Ba2CaMoO6 (Fm-3m): adjusting biaxial strain in the (001) plane to obtain a required in-plane stress

The aim is to find the biaxial strain in the (001) plane at which Ba2CaMoO6 (Fm-3m) attains an in-plane stress of −3.93 GPa (tolerance 0.70 GPa). Calculations with PBE in SIESTA are used to answer this. Only the settings -3, -1.5, +1.5 and +3 % are accessible to the calculations.

A first calculation is made at +1.5 %, with the result 3.31 GPa.

At this stage the result is too high. It is known that more stretching needs more tensile stress. The search therefore moves to −3 %, where the value is −8.75 GPa.

On a linear estimate from the last two runs, about −1.2 % is required. The run at −1.5 %, closest to this, gives −4.04 GPa.

The value is sufficiently close to the target of −3.93 GPa, and the search is complete after three runs.